Question: which of 10 crystals that contain sulfur has an effective hole mass of 0.7 mₑ, within 0.1 mₑ? The effective hole mass is calculated for one candidate at a time, with r2SCAN in VASP 6.6.1. The table below gives the minimum direct gap of the candidates as found in earlier calculations.

```
candidate,structure,minimum direct gap (eV)
RbKS,P4/nmm,2.69
InCdAsS,R3m,0.52
Be3CdSeS3,Amm2,2.27
GeS2,P4_12_12,2.63
ScAg2AsS4,P2/m,0.91
Ge2Sn6Te2Se5S,Pm,1.06
RbPt2S3,R-3m,1.45
BaPtS3,P6_3/mmc,1.15
BaPdS3,P6_3/mmc,0.58
ZrGe2S2O4,P1,2.99
```

Earlier results for crystals that contain sulfur show that those with a larger minimum direct gap mostly have a larger effective hole mass. This guides the choice. Starting with RbPt2S3, the effective hole mass comes out at 1.2 mₑ. Since the value is too high, a crystal with a smaller minimum direct gap is chosen next. This is BaPdS3, with 0.58 eV, and it gives 0.7 mₑ. Match found. The search ends with this crystal.